**A target maximum zone-centre phonon frequency without LO shift among crystals of space group R-3m**

The goal is to find, among 12 crystals of space group R-3m, a crystal whose maximum zone-centre phonon frequency without LO shift is 488.37 cm⁻¹ to within 20.00 cm⁻¹. The maximum zone-centre phonon frequency without LO shift was computed with PBE+D3(BJ) in the unnamed plane-wave code, candidate by candidate.

Here is the volume per atom for each candidate, taken from earlier calculations:

```
candidate  volume per atom (Å³)
Bi3SbS6                   25.04
V2Mo2O11                  14.09
AlCuSe2                   21.58
Mo4Te3                    18.99
Bi3SbTe6                  33.09
HfNCl                     17.00
MgCl2                     22.25
Sb2Te2Se                  29.71
AlCuS2                    18.16
HgPbI4                    38.71
Bi4Te2Se                  32.45
Sb2S3                     23.67
```

Among crystals of space group R-3m, the earlier data show volume per atom and maximum zone-centre phonon frequency without LO shift mostly moving in opposite directions: a larger volume per atom usually means a lower maximum zone-centre phonon frequency without LO shift. The choice of candidates follows that.

Starting with AlCuSe2, the calculated maximum zone-centre phonon frequency without LO shift is 378.08 cm⁻¹. That's too low, so next is a crystal with a smaller volume per atom: AlCuS2, at 18.16 Å³. It gives 487.07 cm⁻¹. This one meets the target of 488.37 cm⁻¹, so the search ends here after two runs.